The target is a lattice parameter a of 10.2600 Å for Cr2CdS4 (spinel), with a tolerance of 0.0010 Å. The setting varied is the share of Cr replaced by Al. Each run uses r2SCAN+rVV10 in the unnamed plane-wave code. Calculations are available only at 0, 25, 50, 75 and 100 %.

The first run is at 25 %. It gives 10.2488 Å. This value is too low. One run does not show which way to go. A second run is therefore made at 50 %. It gives 10.2540 Å. The straight line through the last two points gives 79 %. The nearest possible setting is 75 %. There the value is 10.2606 Å. The result matches the target of 10.2600 Å within the tolerance. No further run is needed.

For reference, the following table gives every run in the order in which it was made.

| share replaced (%) | a (Å) |
|---|---|
| 25 | 10.2488 |
| 50 | 10.2540 |
| 75 | 10.2606 |